Finding the biaxial strain in the (0001) plane that gives BiTeCl (P6_3mc) a chosen band gap

Using FLEUR with LDA (VWN), runs at several values of the biaxial strain in the (0001) plane are made until the band gap of BiTeCl (P6_3mc) is within 0.01 eV of 0.95 eV. All calculations start from structures that had already been relaxed with PBE+D3(BJ). Runs are available only at the following settings: -0.8, 0, +0.8 and +1.6 %.

The search starts at 0 %, which gives 1.07 eV. The value is above the target, and a single run cannot tell the direction. A second run at -0.8 % gives 1.14 eV. The last two runs, joined by a straight line, give an estimate of about +1.37 %. The next run therefore goes to +1.6 %, the nearest available setting, giving 0.95 eV. That is within the tolerance of the target, so the search ends after three runs in total.